Tuning the minimum direct gap of Al3SbAsP (Cm) through the biaxial strain in the (001) plane

The aim of this part of the work was to locate the biaxial strain in the (001) plane for which the minimum direct gap of Al3SbAsP (Cm) equals 2.22 eV within a tolerance of 0.01 eV. The calculations were carried out with PBE0 in PySCF. The crystal structures used in these calculations had been relaxed beforehand with PBEsol. Since runs are possible only at 0, +1.5, +3 and +4.5 %, the answer is restricted to these values.

The search started from 0 %, which gives a value of 2.14 eV. The opening run used an extreme setting and fell short of the target. This left settings on only one side to test, so +1.5 % was tried next and yielded 2.22 eV. This value lies within the tolerance, so the search was complete after two runs.